### The in-plane stress of ZrHf2Ti3N6 (Cm) as a function of the biaxial strain in the (001) plane

A search was made for the biaxial strain in the (001) plane at which the in-plane stress of ZrHf2Ti3N6 (Cm) equals 10.3 GPa to within 1.0 GPa, using PBEsol as implemented in VASP. Calculations are available only at -2, -1, +1 and +2 %, so the search is confined to these settings.

Starting at −1 %, the calculation gives −5.5 GPa.

It is known that more stretching needs more tensile stress. As the result so far was too low, the search continued with +2 %, yielding 9.8 GPa. This is close enough to the target of 10.3 GPa, and the search ended after two runs.